At which pressure does the Fermi velocity of InAuPd2 (Heusler) reach 9.02 ×10⁵ m/s, within 0.02 ×10⁵ m/s? PBEsol calculations in VASP answer this. Calculations are available only at the following settings: 0, 2.5, 5 and 10 GPa.

At 0 GPa, the first run yields 8.98 ×10⁵ m/s.

Because the first setting lay at the limit of the range and the value came out too low, only one side is left to search. The run at 5 GPa gives 9.18 ×10⁵ m/s.

With the target between the values at 0 GPa and 5 GPa, the search moves to 2.5 GPa, which gives 9.09 ×10⁵ m/s.

Neither 0 GPa nor 2.5 GPa gives a result within the tolerance, although the target of 9.02 ×10⁵ m/s lies between their results and no setting exists between them. The closer of the two is 0 GPa, with 8.98 ×10⁵ m/s. Linear interpolation puts the target near 0.9 GPa.